Using PET-OMAD-S in UPET 0.3.1, we calculate the volume per atom of 12 crystals that contain lithium one after the other until one of them comes within 0.700 Å³ of 23.410 Å³.

For every candidate we already know the mean atomic mass, as listed below.

```
candidate  structure  mean atomic mass (u)
Li2Cd5        P4/mbm                  82.3
RbLi2CuS2      P-6m2                  37.8
LiNiH2        P4/mmm                  16.9
LiI         wurtzite                  66.9
Li3Ag       P6_3/mmc                  32.2
LiZn2Rh      Heusler                  60.2
LiInSe2       I4/mcm                  69.9
CsLiSe        P4/nmm                  72.9
LiRhO2          R-3m                  35.5
Li13Al5        P-3m1                  12.5
Li2PbBiP        P4mm                  92.2
LiMg            Cmme                  15.6
```

To choose among the candidates, we relied on a trend seen in earlier results for crystals that contain lithium: a higher mean atomic mass mostly comes with a larger volume per atom.

Our first candidate, RbLi2CuS2, gives a volume per atom of 19.297 Å³. To bring the value up, we take LiZn2Rh, which has a higher mean atomic mass (60.2 u). This gives 13.047 Å³. Against expectation, LiZn2Rh took us further from the target. The mean atomic mass is clearly not the only factor, so we keep searching. Since the value is too low, the next choice is Li2PbBiP, with a higher mean atomic mass of 92.2 u. Its result is 23.791 Å³. This crystal therefore meets the requirement, which completes the search after three runs.